Calculations with PBEsol in GPAW are used to find a suitable biaxial strain in the (100) plane for Ti2Nb2CN3 (Pmmm). The target is a volume per atom of 10.4 Å³. The tolerance is 0.1 Å³. Only the settings -1, 0, +1 and +2 % are available for runs.

The starting setting is -1 %. The calculated value there is 10.0 Å³. The current value is too low. It is known that stretching a crystal usually gives it more volume. The search therefore moves to 0 %, which gives 10.1 Å³.

The change moved the value toward the target without reaching it. The next run continues in the same direction, at +1 %. It gives 10.2 Å³. More change in the same direction is needed. The next run uses +2 %. It yields 10.4 Å³. This meets the tolerance. The workflow ends the search.